The search determines the share of Si replaced by Ge at which the volume per atom of Si (diamond) reaches 20.086 Å³ to within 0.100 Å³, using r2SCAN calculations in VASP. Results are available solely for 0, 25, 62.5, 87.5 and 100 %.

A first calculation at 25 % yields 20.745 Å³.

To learn which way lowers the value, which is too high, a second run at 0 % follows, with 20.126 Å³. This meets the target within the tolerance and concludes the search.